For NbMo3SeS7 (P3m1) we search for the biaxial strain in the (0001) plane that gives a mean nearest-neighbour distance of 2.423 Å within 0.001 Å. Each run is a PBE+D3(BJ) calculation in GPAW. Calculations can be done at -1, -0.5, 0, +0.5 and +1 %, and at no other setting.

We start at 0 % and get 2.426 Å. Our last value was too high, and since stretching a crystal usually moves its atoms apart, we know where to look next. The run at -1 % gives 2.420 Å. Drawing a straight line through the last two points puts the target near -0.50 %. So we go to -0.5 %, which gives 2.423 Å. That meets the target of 2.423 Å within the tolerance, so no further runs are needed.

All runs from the steps above are gathered here in order of execution.

```
strain (%)	mean nearest-neighbour distance (Å)
0	2.426
-1	2.420
-0.5	2.423
```